YPO4 (I4_1/amd): steering its mean nearest-neighbour distance with the shear strain between [100] and [001]

We look for the shear strain between [100] and [001] that gives YPO4 (I4_1/amd) a mean nearest-neighbour distance of 1.6699 Å, within 0.0005 Å, using r2SCAN calculations in the unnamed code. The available runs cover 0, +2.25, +4.5 and +6.75 % and nothing in between.

Starting from +2.25 %, the calculation gives 1.6661 Å. To see which way the value moves after a first result that is too low, we add a run at +4.5 % and obtain 1.6626 Å. Drawing a straight line through the last two points puts the target near −0.2 %. The closest setting we can use is 0 %, and it yields 1.6696 Å. With the target reached within the tolerance, no further runs are needed. In total the search took three runs.